We searched 12 crystals of space group Cm that contain sulfur for one with a shear modulus of 12.11 GPa, within 0.50 GPa, calculating the shear modulus of each candidate in turn with MACE-MPA-0+D3(BJ) in MACE 0.3.16.

We started from the volume per atom of the candidates, which earlier calculations had already provided, as given below.

| candidate | volume per atom (Å³) |
|---|---|
| Hf2SeS3 | 22.15 |
| Cd4TeSe2S | 29.45 |
| W4MoS10 | 17.64 |
| Ga6Se5S | 24.18 |
| Zn4Cd4Te7S | 30.36 |
| Ga4TeSe2S | 24.91 |
| Mo3Te2Se3S | 21.52 |
| Hf3Se2S4 | 22.34 |
| Ga8Se7S | 24.24 |
| Ti4SN4O | 16.76 |
| Ga3InTe2SeS | 27.88 |
| Bi2Sb2Te3S3 | 28.83 |

For crystals of space group Cm that contain sulfur, earlier results had shown that the volume per atom and the shear modulus mostly moved in opposite directions, with a larger volume per atom giving a lower shear modulus. We relied on this when choosing. Ga8Se7S was taken first, and its shear modulus came out at 20.74 GPa. The result was above the target, and we moved to a larger volume per atom with Cd4TeSe2S (29.45 Å³), which gave 12.05 GPa. That result matched 12.11 GPa within the tolerance, so the search stopped after two runs.